**Adjusting the biaxial strain in the (0001) plane to reach a set mean nearest-neighbour distance in Sb2Te2Se (R3m)**

At which biaxial strain in the (0001) plane does the mean nearest-neighbour distance of Sb2Te2Se (R3m) come to 2.9651 Å, within 0.0020 Å? This was determined from PBE+D3(BJ) calculations performed in VASP 6.6.1. Runs are available at -1.6, -0.8, 0, +0.8 and +1.6 % and at no other settings.

The first run was performed at 0 % and gave 2.9535 Å. The current result was too low, and given that stretching a crystal usually moves its atoms apart, the appropriate next setting was +0.8 %. This run returned 2.9608 Å.

A straight line through the last two points reaches the target at about +1.27 %. The nearest available setting is +1.6 %, which gave 2.9685 Å. No setting met the tolerance. The target of 2.9651 Å lies between the results for +0.8 % and +1.6 %, which are neighbouring settings, but neither result is close enough. The nearer of the two is +1.6 %, with 2.9685 Å, and linear interpolation between them places the target at about +1.25 %.